There are 12 crystals that contain lithium to choose from, and the one wanted has a maximum zone-centre phonon frequency without LO shift of 364.2 cm⁻¹, to within 9.0 cm⁻¹. Its maximum zone-centre phonon frequency without LO shift is found by calculations with PBE in SIESTA 5.4.2, done for one candidate after another.

For each candidate, the mean nearest-neighbour distance has been calculated before, and the values are given in the table below.

```
candidate,structure,mean nearest-neighbour distance (Å)
Li3Bi,Fm-3m,2.9234
SrLi4Te2Br2,P4/mmm,2.8136
Ca2LiGe,F-43m,3.1702
Li2TaNbS6,R3,2.3694
Ca4Li2CdAg,R-3m,3.2700
LiNbSO,Pmm2,2.0905
Li2CdSn,Heusler,2.9017
Li2CuS2,P-4m2,2.3856
LiCd,Fd-3m,2.9012
Na6LiAuS4,C2/m,2.5699
LiBiO3,R-3,2.1544
Li2LaIn,Heusler,3.1036
```

Earlier results for crystals that contain lithium show that those with a larger mean nearest-neighbour distance mostly have a lower value of the maximum zone-centre phonon frequency without LO shift. This was used to guide the choice of candidates.

The first candidate is Li2TaNbS6, and its maximum zone-centre phonon frequency without LO shift comes out as 448.8 cm⁻¹. Since the result is above the target, a crystal with a larger mean nearest-neighbour distance is chosen next. This is SrLi4Te2Br2, whose mean nearest-neighbour distance is 2.8136 Å, and it gives 442.6 cm⁻¹. The result lies above the target, so Ca2LiGe is tried next, as its mean nearest-neighbour distance is larger (3.1702 Å). It gives 263.7 cm⁻¹. A straight line through the two latest results points to a mean nearest-neighbour distance near 2.9699 Å. The remaining candidate closest to this is Li3Bi (2.9234 Å). The calculation yields 332.5 cm⁻¹. The last two results give a straight line. The target lies at a mean nearest-neighbour distance of about 2.8097 Å. Of the candidates left, LiCd is closest (2.9012 Å). It gives 334.7 cm⁻¹. At this point the search has to end. The results so far, read together with the rule we followed, point to a mean nearest-neighbour distance somewhere between 2.8136 Å and 2.9012 Å, but there is no candidate left to try in that interval. Of the five runs, the one for LiCd came nearest, giving 334.7 cm⁻¹.